## Finding the pressure that gives BeSO4 (I-4) a chosen band gap

This example asks at which pressure the band gap of BeSO4 (I-4) equals 7.179 eV, to within 0.010 eV. We answer it by calculations in GPAW with PBEsol. Calculations are available only at the following settings: 0, 1.5, 3 and 4.5 GPa.

Our starting point is 0 GPa, which gives 7.027 eV. Since the first run already sat at one end of the range of settings and its value was too low, the remaining candidates all lie on one side of it. Of these, 1.5 GPa comes next, and it gives 7.104 eV. From a straight line through the two most recent results, the target lies at about 3.0 GPa. So the next run is at 3 GPa, the nearest available setting. It gives 7.173 eV. This is within the tolerance of the target, so the search ends here.